Finding the thickness of a film with (10-10) faces for a set electron affinity in ZnO (wurtzite)

Here, PW91 calculations in VASP 6.6.1 locate the thickness of a film with (10-10) faces that gives ZnO (wurtzite) an electron affinity of 4.88 eV to within 0.02 eV. The calculations use crystal structures relaxed beforehand with another method, PBEsol. Only the settings 5.6, 8.4, 11.2 and 14 Å are available for this search.

At 14 Å, the first calculation gives 4.97 eV. The first result, from a setting at the end of the range, lies above the target. The remaining settings all lie on one side, and the search picks 8.4 Å from them. This run returns 4.77 eV.

The runs at 8.4 Å and 14 Å enclose the target. A run at 11.2 Å, between them, gives 4.89 eV. The value falls within the tolerance of the target, which ends the search.

The table that follows collects the runs described above in chronological order.

| thickness (Å) | electron affinity (eV) |
|---|---|
| 14 | 4.97 |
| 8.4 | 4.77 |
| 11.2 | 4.89 |